Finding the biaxial strain in the (0001) plane that gives ZnS (wurtzite) the density we want

We run Quantum ESPRESSO 7.5 with PBE on ZnS (wurtzite) and change the biaxial strain in the (0001) plane until the density lands on 4.07 g/cm³, within 0.01 g/cm³. The runs are limited to -1, 0, +1 and +2 %, and nothing in between.

Running first at 0 %, we get 4.02 g/cm³. Right now we are too low. Here the physics helps: stretching a crystal usually lowers its density. That points us to −1 %, which gives 4.07 g/cm³. This one lands close enough to 4.07 g/cm³, inside the tolerance, and the search ends.